**Which of the crystals of space group Cm has the wanted effective hole mass**

The aim is to identify, among 9 crystals of space group Cm, a crystal with an effective hole mass of 2.246 mₑ within 0.090 mₑ, calculating the effective hole mass of one candidate after another with PBEsol in VASP.

Earlier calculations have already provided the band gap of every candidate, summarised in the table that follows.

| candidate | band gap (eV) |
|---|---|
| ZnHgSnTe3 | 0.542 |
| Sc2AsN | 0.971 |
| YSc3InN5 | 0.661 |
| AlGaIn3AsP4 | 0.841 |
| MnCdSeS | 0.869 |
| ScAl3N4 | 3.618 |
| Cd3Se2S | 0.618 |
| CsK3Se6 | 0.710 |
| AlGa4InAs5P | 0.516 |

Among crystals of space group Cm, a larger band gap has generally gone together with a larger effective hole mass in earlier results, which helps to decide which candidate to try.

First to be calculated is AlGaIn3AsP4, which comes out at 0.169 mₑ.

That is too low, so a crystal with a larger band gap is chosen next: ScAl3N4, whose band gap is 3.618 eV. It gives 2.892 mₑ.

To bring the result down, a crystal with a smaller band gap is needed, and Sc2AsN, with a band gap of 0.971 eV, gives 0.482 mₑ.

After three runs, the closest result remains that of ScAl3N4, at 2.892 mₑ. The search rule and the values obtained so far indicate that the wanted crystal has a band gap between 0.971 eV and 3.618 eV, and as no untried candidate lies in that range, the search ends without a match.